The goal was to identify which of 10 crystals of space group P4/mmm that contain oxygen has a Young's modulus of 143 GPa to within 8 GPa. For this purpose, the Young's modulus was calculated with MACE-MPA-0 in MACE 0.3.16, one candidate after another.

Earlier calculations provide the mean nearest-neighbour distance for each candidate, and these values are collected in the following table.

| candidate | mean nearest-neighbour distance (Å) |
|---|---|
| Ba2RuPbO6 | 2.23 |
| ReWO6 | 1.90 |
| Mg2ZrTiO6 | 2.12 |
| HfAl2GeO6 | 1.98 |
| SrNbAl2O6 | 1.99 |
| Sr2NbGaO6 | 2.13 |
| Li2ZnSeO | 2.18 |
| Cd2AgH3O | 2.25 |
| SrHfAl2O6 | 1.99 |
| LaAl2SbO6 | 2.05 |

Earlier results for crystals of space group P4/mmm that contain oxygen show that those with a larger mean nearest-neighbour distance mostly have a lower Young's modulus, and this trend guided the choice among the candidates. The first candidate, LaAl2SbO6, gives a Young's modulus of 270 GPa. The value exceeds the target, and we therefore selected Ba2RuPbO6, whose mean nearest-neighbour distance of 2.23 Å is larger. Its calculation gives 144 GPa. The crystal thus meets the target of 143 GPa within the tolerance and is the one the search was aimed at.